### Finding the pressure that gives FeB4 (Pnnm) a set lattice parameter a

At which pressure does the lattice parameter a of FeB4 (Pnnm) come to 4.525 Å, within 0.004 Å? We find out with PBE in SIESTA. The runs exist for 0, 2.5, 5, 7.5 and 10 GPa, and for no other settings.

Run one uses 10 GPa and yields 4.454 Å. Our current result is too low. Because pressure usually shortens the lattice parameters, we choose 5 GPa next. That run gives 4.493 Å. We draw a straight line through the last two results. It hits the target near 0.9 GPa. We run at 0 GPa, the closest setting, and get 4.524 Å. This lies within the tolerance of the target, so the search ends.